Take CoNi3O4 (P2/m). We change its strain along [100] under uniaxial stress until the uniaxial stress is −4.34 GPa, within 0.40 GPa. The calculations are rigid-ion Morse, done in LAMMPS. There are runs at -1.5, -0.75, +0.75 and +1.5 %. Those are the only settings we can use.

The search begins at +1.5 %, which gives 4.02 GPa. Right now we are too high. From physics, more stretching needs more tensile stress. So the next run should use −0.75 %. That run gives −2.13 GPa. Draw a straight line through the last two runs. It hits the target at about −1.56 %. The nearest setting we can use is −1.5 %, and it gives −4.29 GPa. This meets the target −4.34 GPa within the tolerance. No more runs are needed.

Below is the full list of runs. Each row is one run, in the order it was made.

```json
[
  {"strain (%)": 1.5, "uniaxial stress (GPa)": 4.02},
  {"strain (%)": -0.75, "uniaxial stress (GPa)": -2.13},
  {"strain (%)": -1.5, "uniaxial stress (GPa)": -4.29}
]
```